**Finding the share of Zn replaced by Be that gives ZnTe (zinc blende) a target static permittivity**

The question is at which share of Zn replaced by Be the static permittivity of ZnTe (zinc blende) reaches 10.39, within 0.10. I approached it with r2SCAN+D3(BJ)-ATM calculations in the unnamed code. Calculations can only be run at the following settings: 0, 25, 50, 75 and 100 %.

At 75 %, the calculation gives 8.76. Too low, but with only one run the direction is unknown. A run at 25 % gave 9.84.

That moved toward the target without reaching it. Continuing in the same direction to 0 % gave 10.33. This meets the target within the tolerance. The search is complete after three runs.

Below is a summary of every run mentioned above, listed in the order in which it was made.

<table>
<tr><th>share replaced (%)</th><th>static relative permittivity</th></tr>
<tr><td>75</td><td>8.76</td></tr>
<tr><td>25</td><td>9.84</td></tr>
<tr><td>0</td><td>10.33</td></tr>
</table>